Finding a crystal with a wanted volume per atom among crystals that contain gallium

We calculate the volume per atom of 11 crystals that contain gallium with PBEsol in VASP 6.6.1, one candidate at a time, until one comes within 0.500 Å³ of 9.586 Å³. To guide the choice, here is the known mean atomic mass of each candidate.

```
candidate,structure,mean atomic mass (u)
LaGaBi2Br3,P4/mmm,123.8
Ga2SbCl,R-3m,74.2
Al2Ga2InN5,R3m,37.8
Al2Ga2InP5,Imm2,46.3
ScGaAg2,Heusler,82.6
Li3GaN2,I4_1/amd,19.8
GaIn4As4N,Imm2,84.3
Al3Ga2BN6,P31m,26.3
Ga5InSb2AsP3,Pm,72.9
GaAuBrN,R3m,90.2
Mg4Ga2Ag2Se7S,Pm,64.8
```

In earlier results for crystals that contain gallium, the volume per atom was mostly larger where the mean atomic mass was higher. We use that to pick the next candidate.

For Al2Ga2InN5, the first candidate, we get 11.785 Å³.

That is too high, so we move to a crystal with a lower mean atomic mass: Al3Ga2BN6, at 26.3 u. It gives 9.847 Å³.

This is the crystal we were looking for, and the search ends here.